Selecting from aluminium-doped crystals that contain oxygen by substitution energy

Among 16 aluminium-doped crystals that contain oxygen, we look for a substitution energy of -1.873 eV, to within 0.200 eV, running MACE-MPA-0 in MACE for one candidate after another.

Each candidate's change in volume per atom, known from earlier calculations, is shown in the table.

| candidate | crystal structure | defect | change in volume (%) |
|---|---|---|---|
| In2CdO4 | spinel | Al-doped, cell of 28 atoms | -3.2 |
| SiGeN2O | P2_1 | Al-doped, cell of 30 atoms | 1.1 |
| MgHfSi2O7 | C2 | Al-doped, cell of 33 atoms | 0.4 |
| HfSi2SnO8 | I-4m2 | Al-doped, cell of 36 atoms | 0.6 |
| MgSiO3 | R-3 | Al-doped, cell of 40 atoms | -1.0 |
| MgZnO2 | R-3m | Al-doped, cell of 28 atoms | -0.2 |
| Re2PbO6 | R-3m | Al-doped, cell of 27 atoms | -2.8 |
| CaZnC2O6 | R-3 | Al-doped, cell of 40 atoms | 2.3 |
| Zr2HfSiO8 | I-4 | Al-doped, cell of 48 atoms | 2.0 |
| ZnCd3O4 | P-43m | Al-doped, cell of 32 atoms | -0.8 |
| Zn2SiSnO6 | P2_1/c | Al-doped, cell of 40 atoms | 1.1 |
| Si3GeO8 | P-4 | Al-doped, cell of 24 atoms | 4.4 |
| Mg5ZnO6 | P2/m | Al-doped, cell of 48 atoms | 0.1 |
| ZrHfSi2O8 | I-4m2 | Al-doped, cell of 36 atoms | 1.1 |
| SiGeO4 | P-42_1m | Al-doped, cell of 24 atoms | -1.0 |
| Mg2ZnCdO4 | Amm2 | Al-doped, cell of 32 atoms | -0.5 |

Guiding the choice is a trend from earlier results for aluminium-doped crystals that contain oxygen: those with a larger change in volume per atom mostly have a higher substitution energy.

The first candidate is Al-doped Mg5ZnO6, and its substitution energy comes out as -1.340 eV. Above target, so the search moves to a smaller change in volume per atom: Al-doped Mg2ZnCdO4 at -0.5 % gives -3.055 eV. From the last two results, a straight line points to a change in volume per atom near -0.1 %. Running Al-doped MgZnO2, at -0.2 %, gives -1.864 eV. This crystal is the one sought, matching -1.873 eV. The search ends after three runs.